We search 10 films that contain vanadium for one with a density of states near the Fermi level of 0.74 states/eV per atom to within 0.04 states/eV per atom, running PBE calculations in VASP 6.6.1 one candidate at a time.

Earlier calculations give the mean nearest-neighbour distance of each candidate, listed below.

```
candidate         crystal structure                    film  mean nearest-neighbour distance (Å)
NbVC2(110)                   P4/mmm                   8.7 Å                                2.075
TaNb3V2N6(10-10)              P-62m                  13.0 Å                                2.105
VNi2(010)                      Immm                   7.1 Å                                2.480
VB2(11-20)                        –   8 Å, V at the surface                                1.898
TiVO4(100)                     Cmmm                  13.0 Å                                1.845
HfVSi4(010)                    Amm2                   3.6 Å                                2.456
HfVGe(001)                        –  7 Å, Ge at the surface                                2.647
ZrVSi(001)                   P4/nmm                  14.5 Å                                2.599
TaVO4(100)                     Cmmm                  13.2 Å                                1.932
TiVW2N2(100)                   Imm2                   6.3 Å                                2.037
```

Earlier results for films that contain vanadium show that those with a larger mean nearest-neighbour distance mostly have a higher density of states near the Fermi level. We use this to guide the choice. Our first calculation is for HfVSi4(010), and it gives a density of states near the Fermi level of 1.24 states/eV per atom. Since the result is above the target, we pick a crystal with a smaller mean nearest-neighbour distance, namely TiVW2N2(100) (2.037 Å). It gives 0.75 states/eV per atom. That lies close enough to 0.74 states/eV per atom, so this is the crystal the search was meant to find.